Here is how I searched the 14 aluminium vacancies for one with a defect formation energy of 3.4 eV, to within 0.3 eV. Each defect formation energy was calculated separately with r2SCAN in VASP.

Each candidate's maximum shift of a host atom was already available from earlier calculations, and the table below lists them.

```
candidate    crystal structure                                                defect  max. shift of a host atom (Å)
Al2Ni                CdI2 type                          Al vacancy, cell of 26 atoms                          0.051
MgAl2                     Cmmm            Al vacancy (site 2 of 3), cell of 35 atoms                          0.179
Nb3Al                    Pm-3n                          Al vacancy, cell of 31 atoms                          0.019
TaNb2Al9                  Immm            Al vacancy (site 4 of 4), cell of 35 atoms                          0.058
ScAl5N6                     R3            Al vacancy (site 2 of 3), cell of 23 atoms                          0.316
Al2InN3                 Cmc2_1            Al vacancy (site 1 of 2), cell of 23 atoms                          0.269
TiAl                    P4/mmm                          Al vacancy, cell of 31 atoms                          0.008
AlWMo2                 Heusler                          Al vacancy, cell of 31 atoms                          0.187
TiAl2                 I4_1/amd  Al vacancy (next to 8 Al and 4 Ti), cell of 23 atoms                          0.068
Al3SbAs2                  P3m1            Al vacancy (site 3 of 6), cell of 35 atoms                          0.127
AlGa3AsP3                 P3m1                          Al vacancy, cell of 31 atoms                          0.159
ZnAl2S4                 spinel                          Al vacancy, cell of 27 atoms                          0.205
AlIr                      R-3m                          Al vacancy, cell of 31 atoms                          0.076
TaNb2Al12Mo               Pmmm            Al vacancy (site 3 of 6), cell of 31 atoms                          0.145
```

Since earlier results for aluminium vacancies show that a larger maximum shift of a host atom mostly comes with a higher defect formation energy, I let this guide the choice.

1. The first candidate was the Al vacancy in TaNb2Al12Mo, with a defect formation energy of 2.0 eV.
2. To bring the value up, the next candidate needed a larger maximum shift of a host atom, so I took the Al vacancy in AlWMo2 (0.187 Å), which gave 3.3 eV.

That makes this crystal the one being looked for, and the search stops here.